Question: which of the 15 crystals of space group Pmm2 has a density of 10.31 g/cm³, within 0.30 g/cm³? I calculate the density with PET-OMat-S in UPET, one candidate at a time. I already have the mean atomic mass for each of them:

```
candidate   mean atomic mass (u)
SiGe                        50.4
Cd4TeS3                     84.2
ZrHfNb2O8                   48.6
Co2Ni2As3P                  61.4
SiSnPbC                     91.5
Zr2HfTaSi4                  81.8
In2CuAu4Sn                 150.0
Ti2Al5W                     51.8
Ag5AuSn2                   121.7
CsGeI2Br                   107.8
MgInB2C2                    30.8
Al3Ni3Ru2                   57.4
AlGa3Sb2P2                  67.7
Si3Ge4Sn                    61.7
Al8SbAs7                    53.9
```

Among crystals of space group Pmm2, a higher mean atomic mass has mostly gone with a higher density in earlier results, so I let the mean atomic mass guide my choice. Run 1 is Cd4TeS3, giving 4.92 g/cm³. Too low, so next a crystal with a higher mean atomic mass: In2CuAu4Sn, at 150.0 u. It gives 12.10 g/cm³. Drawing a straight line through the last two points, I expect the target near a mean atomic mass of 133.6 u. I take Ag5AuSn2 (121.7 u) and get 10.40 g/cm³. This is the crystal sought. Search finished after three runs.